At what biaxial strain in the (001) plane does the volume per atom of AlCo (CsCl type) reach 11.662 Å³, to within 0.010 Å³? We answer this with calculations using PBE in Quantum ESPRESSO. We can carry out runs at -1, -0.5, 0, +0.5 and +1 % and at no other settings.

The search opens with a run at +1 %, which gives 11.746 Å³.

So far the value is too high. Physics gives a clear hint here: stretching a crystal usually gives it more volume. Following that hint, we move to +0.5 % and obtain 11.666 Å³.

This result lies within the tolerance, which completes the search.